Search for a given longitudinal speed of sound among crystals that contain magnesium

Among 14 crystals that contain magnesium, one is sought whose longitudinal speed of sound equals 10.11 km/s, to within 0.20 km/s. Candidates are calculated one after another with r2SCAN, using VASP 6.6.1. The table below lists the volume per atom of every candidate, taken from earlier calculations.

```
candidate    structure  volume per atom (Å³)
MgAl4CdO8        F-43m                 10.01
Mg2SiO4         spinel                  9.32
MgTe         rock salt                 26.26
LaMg2Ag        Heusler                 23.65
Mg2InAgSe4       I-42m                 27.09
MgAg         CsCl type                 17.96
MgGeAsP     I2_12_12_1                 23.25
MgSiAs2          I-42d                 23.37
MgF2            rutile                 10.73
Mg4SiGe         P4/mmm                 21.24
Mg4TeS3             Cm                 25.04
Mg2SeS           P-4m2                 24.32
Mg4Se3S          P-43m                 25.23
KMgBi           P4/nmm                 33.57
```

The choice of candidates rests on earlier findings for crystals that contain magnesium, according to which their volumes per atom and longitudinal speeds of sound mostly vary in opposite directions.

The search begins with LaMg2Ag, for which the calculation gives 3.67 km/s. The value lies below the target. The next candidate is therefore Mg2SiO4, with a smaller volume per atom of 9.32 Å³, and its calculation yields 10.18 km/s. This crystal is therefore the one sought, and the search concludes.